I look for the strain along [001] under uniaxial stress that gives SiGe3Sn2N8 (Pm) a density of 5.264 g/cm³, within 0.005 g/cm³. Method: r2SCAN, run in VASP. The available settings are -2, -1, 0, +1 and +2 %, and nothing in between.

I start at 0 %. It gives 5.304 g/cm³. The value so far is too high. Since stretching a crystal usually lowers its density, I moved to +2 %, which gave 5.253 g/cm³. The target sits between the results at 0 % and +2 %. So I run +1 %. Result: 5.279 g/cm³. The results for +1 % and +2 % lie on either side of 5.264 g/cm³, and these two settings are neighbours. Both are outside the tolerance, so the search stops here. +2 % comes closest, with 5.253 g/cm³. A linear estimate gives +1.6 % for the target.

The runs described above, in the order they were made:

```
strain (%)  density (g/cm³)
0                     5.304
2                     5.253
1                     5.279
```